Exercise: screening crystals of space group I-4 for a chosen band gap

Using PBEsol in the unnamed code, I calculate the band gap of 9 crystals of space group I-4 one by one until one comes to 1.16 eV, within 0.08 eV. Here is the mean nearest-neighbour distance of each candidate, as known from previous calculations.

```
candidate,mean nearest-neighbour distance (Å)
NbSbS4,2.33
ZnBeGe2N4,1.84
GaCu2BiSe4,2.45
Fe3P,2.23
ZnSiPbSe4,2.41
LiAgB2S4,2.06
NaCuRe2O8,1.80
In2CuAgSe4,2.48
Zn2SiGeP4,2.29
```

Among crystals of space group I-4, earlier results show that a larger mean nearest-neighbour distance mostly comes with a smaller band gap. So I use the mean nearest-neighbour distance to decide which candidate to try.

1. I begin the search with Fe3P and obtain 0.00 eV.
2. Since the value is too low, I move to ZnBeGe2N4, whose mean nearest-neighbour distance is smaller at 1.84 Å. The result is 2.38 eV.
3. A straight line through the last two results puts the target at a mean nearest-neighbour distance of about 2.04 Å. Of the candidates left, LiAgB2S4 comes nearest (2.06 Å), and it gives 1.87 eV.

After three runs, I have not found the crystal I am looking for. The results so far and the rule that guided the search put its mean nearest-neighbour distance between 2.06 Å and 2.23 Å, but none of the candidates I have not yet tried falls in that range. The closest result was for LiAgB2S4, at 1.87 eV.